At what share of S replaced by As does the lattice parameter a of MoS2 (R3m) come to 3.190 Å (within 0.002 Å)? To find out, we ran r2SCAN+D3(BJ) calculations in VASP. Runs can only be done at the following settings: 0, 3.12, 5.56 and 12.5 %.

The first result, at 0 %, is 3.171 Å.

The first run already used the setting at one end of the range, and the result came out too low. That leaves only the settings on one side, so the next run uses 3.12 %, which gives 3.182 Å.

The last two runs, joined by a straight line, point to about 5.4 %. So we take 5.56 %, the closest available setting, which gives 3.190 Å.

The target of 3.190 Å is met within the tolerance, and the search ends here.